**A search among crystals of space group C2/c that contain oxygen for a wanted minimum direct gap**

Calculations with r2SCAN+rVV10 in VASP are used to search 9 crystals of space group C2/c that contain oxygen. The target is a minimum direct gap of 5.475 eV, with a tolerance of 0.100 eV. One candidate is calculated at a time. For every candidate, the mean atomic mass is already known. The table lists it.

```
candidate  mean atomic mass (u)
RuO4                       33.0
NaMgBO3                    17.7
ZnMoO4                     37.6
CrHg2O4                    73.9
OsO4                       50.8
Hg2WO4                     92.7
FeO4                       24.0
LiMgBO3                    15.0
Hg2MoO4                    80.2
```

Among crystals of space group C2/c that contain oxygen, a higher mean atomic mass mostly goes with a smaller minimum direct gap. We use this to guide the search.

The first candidate is FeO4. Its minimum direct gap comes out as 0.822 eV.

The result lies below the target. We therefore turn to a crystal with a lower mean atomic mass: LiMgBO3, at 15.0 u. Its value is 5.537 eV.

With this result the target is met. The search ends here.